**Hf2TiSnS8 (Cm): adjusting biaxial strain in the (100) plane to obtain a required mean nearest-neighbour distance**

For Hf2TiSnS8 (Cm), the question is which biaxial strain in the (100) plane yields a mean nearest-neighbour distance of 2.4696 Å, within 0.0020 Å. The answer is sought through PBE+D3(BJ) calculations performed with VASP 6.6.1. Calculations are available only at the following settings: -3, -1.5, 0, +1.5 and +3 %.

A first calculation is made at 0 %, with the result 2.4897 Å. At this stage the result is too high. It is known that stretching a crystal usually moves its atoms apart. The search therefore moves to −1.5 %, where the value is 2.4793 Å. A straight line through the last two runs reaches the target at about −2.9 %. The nearest available setting, −3 %, gives 2.4691 Å. The target is thereby reached within the tolerance, which ends the search after a total of three runs.

The table below lists all runs described above, in the order in which they were carried out.

\begin{tabular}{lr}
\hline
strain (\%) & mean nearest-neighbour distance (Å) \\
\hline
0 & 2.4897 \\
-1.5 & 2.4793 \\
-3 & 2.4691 \\
\hline
\end{tabular}